Target: a mean nearest-neighbour distance of 2.179 Å for NbMoN2 (R-3m), within 0.001 Å. Variable: pressure. Method: r2SCAN in VASP. Only the settings 0, 3, 6, 9 and 12 GPa are accessible to the calculations.

The search starts at 0 GPa, which gives 2.185 Å.
3 GPa is chosen next because the value so far is too high and pressure usually brings the atoms closer together. It gives 2.178 Å.
With this result inside the tolerance of the target, the search is complete.
By interpolation, the value would equal 2.179 Å exactly at about 2.57 GPa.